### Finding the biaxial strain in the (001) plane for a set mean nearest-neighbour distance in Ga6Sb5As (Cm)

The task is to find the biaxial strain in the (001) plane that brings the mean nearest-neighbour distance of Ga6Sb5As (Cm) to 2.596 Å, within 0.001 Å. Each run uses PET-MAD-S 1.6 in UPET 0.3.1. Runs are possible at -1, -0.5, 0, +0.5 and +1 % only.

At 0 %, the first calculation gives 2.591 Å. The value so far is too low. Since stretching a crystal usually moves its atoms apart, the search moves to +0.5 %, which gives 2.596 Å. With this result inside the tolerance, the search concludes after two runs.